Screening crystals with the rock-salt structure for a prescribed transverse speed of sound

A crystal with a transverse speed of sound of 1.7 km/s within 0.1 km/s is sought among 9 crystals with the rock-salt structure. The calculations, performed one candidate at a time, employ PET-MAD-S 1.6 in UPET 0.3.1. Previously calculated values of the volume per atom are available for all candidates and are reported in the table that follows.

| candidate | volume per atom (Å³) |
|---|---|
| TaN | 10.605 |
| LaBi | 36.845 |
| InC | 13.704 |
| GaP | 16.690 |
| LaP | 27.353 |
| SnTe | 32.567 |
| TiN | 9.538 |
| GaN | 9.388 |
| AlAs | 18.317 |

The choice of the next candidate is informed by earlier results for crystals with the rock-salt structure, in which the transverse speed of sound tends to be lower where the volume per atom is larger.

The initial candidate, TaN, returns a transverse speed of sound of 2.0 km/s. The result being too high, the search proceeds to InC, whose volume per atom of 13.704 Å³ is larger. It returns 2.8 km/s. For InC, the value departed from the target against expectation, so the volume per atom alone does not determine the outcome. The search proceeds nonetheless. With the result too high, LaP is selected for its larger volume per atom (27.353 Å³). Its calculated value is 3.1 km/s. The result for LaP moved away from the target, contrary to the rule of thumb, indicating that the volume per atom is not the only factor. The search continues. With the result too high, LaBi is selected for its larger volume per atom (36.845 Å³). Its calculated value is 1.7 km/s. With this result, the desired crystal has been found after four runs in total.